Searching among crystals of space group R-3m for a given Fermi velocity

The search concerns 13 crystals of space group R-3m. The aim is to find one with a Fermi velocity of 3.257 ×10⁵ m/s ± 0.100 ×10⁵ m/s, calculating the candidates one at a time with r2SCAN in the unnamed plane-wave code. Relaxation of the structures was done separately, with PBEsol, before the present calculations. Known values of mean atomic mass for the candidates are listed below.

```
candidate  mean atomic mass (u)
TiVC2                        31
FeCuSe2                      69
LaNbC2                       64
ZrNbC2                       52
FeNi                         57
ZrVC2                        42
MgCuO2                       30
CuW                         124
TiTaSi2                      71
HfTaSi2                     104
NaTiS2                       34
ZrTaSi2                      82
CdSnTe2                     122
```

The choice is guided by earlier results for crystals of space group R-3m. In these, a higher mean atomic mass mostly accompanies a higher Fermi velocity.

Starting with ZrNbC2, the result is 7.260 ×10⁵ m/s. This is too high, so a crystal with a lower mean atomic mass is next: MgCuO2, with 30 u. It gives 1.162 ×10⁵ m/s. This is too low, so a crystal with a higher mean atomic mass is next: ZrVC2, with 42 u. It gives 4.293 ×10⁵ m/s. A straight line through the last two results puts the target at a mean atomic mass of about 38 u. Of the remaining candidates, NaTiS2 is nearest, with 34 u. It gives 3.246 ×10⁵ m/s. This crystal fulfils the condition. The search ends after four runs.